## Volume per atom of GaAlN2 (P-4m2) as a function of strain along [001] under uniaxial stress

The question is which strain along [001] under uniaxial stress brings the volume per atom of GaAlN2 (P-4m2) to 10.78 Å³, with a tolerance of 0.01 Å³. It is answered with revPBE+D3(BJ) calculations in CP2K 2026.2. Only the following settings can be computed: -3, -2, -1 and 0 %.

At 0 %, the first calculation gives 10.81 Å³. The last result is too high. Given that stretching a crystal usually gives it more volume, the search moves to -2 %. This setting yields 10.74 Å³.

The last two runs define a straight line that meets the target at about -0.9 %. Running at the nearest available setting, -1 %, gives 10.78 Å³. This meets the target: at -1 %, the result is 10.78 Å³, after three runs in total.

The following table gives every run described above, in chronological order.

```
strain (%)	volume per atom (Å³)
0	10.81
-2	10.74
-1	10.78
```